# A crystal with the target substitution energy among lead-doped crystals

This section describes how I searched 9 lead-doped crystals for a substitution energy of -0.444 eV (within 0.100 eV), computing the substitution energy for each candidate in turn with PET-OMAD-S+D3(BJ) in UPET 0.3.1.

For reference, the candidates and their distance to the site's neighbours, known from earlier calculations, are:

```
candidate    crystal structure                      defect  mean distance to neighbours (Å)
InAs               zinc blende  Pb-doped, cell of 32 atoms                           2.7099
BiSb5Te6                  P3m1  Pb-doped, cell of 36 atoms                           3.1149
Al5In2Sb6As                 Cm  Pb-doped, cell of 28 atoms                           2.8687
Li2NbBiO6                   R3  Pb-doped, cell of 70 atoms                           2.1831
Ga4AsN3                  P-43m  Pb-doped, cell of 32 atoms                           2.4016
InAgS2                   I-42d  Pb-doped, cell of 32 atoms                           2.6927
BiSbTe2Se                  R3m  Pb-doped, cell of 35 atoms                           3.0473
GaIn2AsP2                 P3m1  Pb-doped, cell of 24 atoms                           2.6798
Y2AlGaN4                  P2/m  Pb-doped, cell of 32 atoms                           2.2892
```

Among lead-doped crystals, a larger distance to the site's neighbours has mostly gone with a lower substitution energy in earlier results, and I chose candidates accordingly.

The substitution energy of Pb-doped GaIn2AsP2, the first candidate, is 1.424 eV.

Since the result exceeds the target, the next candidate has a larger distance to the site's neighbours. I took Pb-doped BiSb5Te6 (3.1149 Å) and obtained -0.398 eV.

With this result, the crystal meets the target value -0.444 eV, and no further candidates were needed.